For WN (WC type), I searched for the share of N replaced by B that gives a lattice parameter c of 2.8705 Å within 0.0010 Å, using PET-OMAD-S in UPET. The setting can only take the values 0, 3.7, 5.56 and 12.5 %.

I began at 3.7 % and got 2.8744 Å. Above the target, and one run cannot tell which way to move. At 0 %: 2.8833 Å. Fitting a line through the last two results puts the target near 5.3 %. I ran the nearest setting, 5.56 %: 2.8704 Å. That is close enough to 2.8705 Å to be within the tolerance, so no further runs are needed.